Which of these 12 crystals of three elements reaches an effective hole mass of 2.0 mₑ? A miss of up to 0.1 mₑ is allowed. We compute the effective hole mass of one candidate after another, using r2SCAN in VASP 6.6.1. Each candidate's band gap is already known from earlier work. Here they are.

```
candidate,structure,band gap (eV)
Al8SbAs7,Pm,1.631
VAgO3,Fd-3m,0.906
MgCd2Se3,I-4m2,1.659
SnBrCl,Cmmm,1.871
CdHgS2,P-4m2,0.607
Si7PbC8,P3m1,0.327
TiRuTe,half-Heusler,1.025
Ag2BiO3,Pnn2,0.959
CsAlS2,C2/c,4.100
LiNbO3,R-3c,2.966
ScNbO4,I4_1/a,3.815
ThNiSn,half-Heusler,0.447
```

Earlier work on crystals of three elements helps here. In those crystals, the effective hole mass mostly rises as the band gap rises. So we pick candidates accordingly.

We begin with ScNbO4. It gives 1.8 mₑ. A larger band gap should bring the value up. So we try CsAlS2, at 4.100 eV. The result is 1.9 mₑ. That is the crystal we wanted. It took two runs.